This search looks for the strain along [100] under uniaxial stress that brings the mean nearest-neighbour distance of MnFe2O4 (spinel) to 1.9355 Å (tolerance 0.0008 Å). Calculations use PBE in VASP. The available settings are limited to -4.5, -3, -1.5 and 0 %, and the answer must be sought among these.

Run 1 at -3 % gives 1.9413 Å.

The value so far is too high. Since stretching a crystal usually moves its atoms apart, the next run uses -4.5 %, which gives 1.9360 Å.

This falls within the tolerance of the target, and the search ends after two runs.